**Determination of the pressure that yields a prescribed density in YbGeP2 (P3m1)**

Calculations with PBEsol in VASP are used to find the pressure for which YbGeP2 (P3m1) attains a density of 5.78 g/cm³, to within 0.06 g/cm³. The settings considered here are restricted to 0, 1, 2 and 4 GPa.

An initial run is made at 0 GPa and results in 5.39 g/cm³.

It is known that pressure raises the density. With the current value too low, the calculation was therefore repeated at 2 GPa, which yielded 5.81 g/cm³.

This lies within the tolerance, and the search was concluded after two runs.

An exact value of 5.78 g/cm³ would correspond, by interpolation between the runs, to roughly 1.86 GPa.